### Finding the share of Cd replaced by Zn that gives CdTe (zinc blende) a chosen transverse speed of sound

At which share of Cd replaced by Zn does the transverse speed of sound of CdTe (zinc blende) reach 1.807 km/s, within 0.030 km/s? Calculations with LDA in the unnamed plane-wave code answer this. For this question the available settings are 0, 25, 50, 75 and 100 %. No other values can be computed.

The result of the first run, at 25 %, is 1.693 km/s. The value is too low, but one run alone does not show the direction. A run at 0 % follows and gives 1.591 km/s. Drawing a straight line through the two latest points puts the target at roughly 53 %. At 50 %, the nearest available setting, the result is 1.806 km/s. Since this falls within the tolerance, the search is complete after three runs.